For Ti2TaAlC2 (P6_3/mmc), the biaxial strain in the (0001) plane is sought at which the density comes to 7.103 g/cm³, with a tolerance of 0.030 g/cm³. Each run is a PET-OMat-S calculation in UPET. Calculations are available only at -3.6, -2.4, -1.2 and 0 %.

The first run, at −3.6 %, gives 7.302 g/cm³. So far the value is too high. It is known that stretching a crystal usually lowers its density. The next run accordingly used −2.4 % and obtained 7.169 g/cm³. The result approached the target but did not reach it. A further step to −1.2 % gives 7.040 g/cm³. Between −2.4 % and −1.2 % no further setting is available, and neither of their results lies within the tolerance of the target value. The target, 7.103 g/cm³, would be reached at about −1.8 % on a straight line between them. The closest result is that of −1.2 %, 7.040 g/cm³.